Which of the crystals that contain palladium has the wanted density?

Our aim was to find a candidate among 13 crystals that contain palladium with a density within 0.200 g/cm³ of 9.835 g/cm³. The calculations were done one crystal at a time in MACE with MACE-MPA-0. To guide the search, the table shows the known mean atomic mass of each candidate.

\begin{tabular}{lrr}
\hline
candidate & structure & mean atomic mass (u) \\
\hline
CoPdSiGe & P4mm & 66.52 \\
PdSi2 & Pnnm & 54.20 \\
NiPd5Ge3 & Amm2 & 89.85 \\
NiAu2PdSn4 & P-3m1 & 129.24 \\
NaGa6Pd & P4/mmm & 68.47 \\
Pd2Ge & P-62m & 95.16 \\
MnFePdPt & P4mm & 103.07 \\
Pd3Sn4 & C2/m & 113.44 \\
Co3PdSi8 & Cmmm & 42.32 \\
YTlPdO4 & I4mm & 66.24 \\
V4Pd5 & I4/mmm & 81.76 \\
InPd2Sn & P4/mmm & 111.59 \\
MnFePd3Pt3 & P2/m & 126.91 \\
\hline
\end{tabular}

For crystals that contain palladium, a higher mean atomic mass usually goes along with a higher density, based on earlier results. This helped us choose the next candidate.

For Co3PdSi8, our first candidate, we get a density of 5.146 g/cm³. This is too low, so next we tried a crystal with a higher mean atomic mass: Pd2Ge, whose mean atomic mass is 95.16 u. It gives 10.211 g/cm³. The linear estimate from the last two results is a mean atomic mass of about 91.24 u. We chose NiPd5Ge3, the nearest of those left at 89.85 u, and got 9.973 g/cm³. So this is the crystal we were looking for.